**Selecting from crystals that contain ruthenium by formation energy**

Which of 12 crystals that contain ruthenium has a formation energy of −0.0852 eV/atom, within 0.0200 eV/atom? The formation energy is calculated with MACE-MPA-0 in MACE, one candidate at a time.

For each candidate, the mean nearest-neighbour distance is already known from previous calculations. The table lists these values.

| candidate | structure | mean nearest-neighbour distance (Å) |
|---|---|---|
| AlRu5 | P-6m2 | 2.64 |
| AlGaCoRu | P4mm | 2.54 |
| Ru2SbP | Pmn2_1 | 2.48 |
| Co2NiRuGe4 | Pm | 2.39 |
| CoRuB2 | P2_1/m | 2.04 |
| TiNi3Ru3Mo | P4mm | 2.59 |
| Sr2YRuO6 | R-3 | 2.12 |
| Al2Ni2CuRu | P-4m2 | 2.46 |
| Ru3Mo2 | P-3m1 | 2.69 |
| IrRu7 | P-6m2 | 2.66 |
| Mg3Ru2 | P4_132 | 2.73 |
| Zn2RhRu | Heusler | 2.62 |

For crystals that contain ruthenium, earlier results show that the formation energy is mostly higher where the mean nearest-neighbour distance is larger. This helps in choosing which candidate to try. Ru3Mo2 is calculated first. The result is 0.1459 eV/atom. The value lies above the target, so the next candidate needs a smaller mean nearest-neighbour distance. Zn2RhRu, with 2.62 Å, gives −0.1037 eV/atom. This crystal meets the target, which ends the search after two runs.